Which strain along the line at right angles to a shortest lattice vector under uniaxial stress gives ReWMoS6 (single layer) a work function of 4.42 eV, to within 0.01 eV? Calculations with PBEsol in GPAW 26.7.0 are used to find out. These calculations start from structures relaxed with r2SCAN. Consider only -1.2, 0, +1.2 and +2.4 %, since runs at any other setting are not possible here.

At 0 %, the calculation yields 4.27 eV. The result falls short of the target. With only one run the direction is unknown, so we calculate at +2.4 % as well and obtain 4.41 eV. This meets the target of 4.42 eV within the tolerance. The search ends after two runs.